Using PBE in CP2K, we calculate the volume per atom of 13 crystals of two elements one at a time until we find one at 16.484 Å³, within 0.400 Å³. Below is the mean atomic mass of each candidate, which is available before any of the new calculations.

| candidate | mean atomic mass (u) |
|---|---|
| NiSi2 (CdI2 type) | 38.29 |
| Co2C (Pnnm) | 43.29 |
| HfAs (rock salt) | 126.71 |
| LaPd5 (P6/mmm) | 111.83 |
| Al9Ir2 (P2_1/c) | 57.03 |
| AlNi (P2_13) | 42.84 |
| Al2Fe (I4/mmm) | 36.60 |
| LuPd3 (Cu3Au type) | 123.56 |
| Co2P (antifluorite) | 49.61 |
| B13C2 (R-3m) | 10.97 |
| CrSi2 (P6_422) | 36.06 |
| TiW3 (Cmmm) | 149.85 |
| SiGe5 (P3m1) | 65.21 |

Within crystals of two elements, earlier results link a higher mean atomic mass to a larger volume per atom in most cases. This relation shapes the choice of candidates.

We started with Co2P, which gives 11.435 Å³. That is too low, so the next candidate should have a higher mean atomic mass. We chose LaPd5, whose mean atomic mass is 111.83 u, and it gives 19.033 Å³. The target lies lower, so we went to a crystal with a lower mean atomic mass: SiGe5, at 65.21 u, which gives 23.441 Å³. Here the rule of thumb fails. SiGe5 moves away from the target, so more than the mean atomic mass matters. Since the value is too high, we picked Al9Ir2, which has a lower mean atomic mass of 57.03 u. The result is 16.414 Å³. This crystal meets the target within the tolerance, so no further candidates were needed after four runs.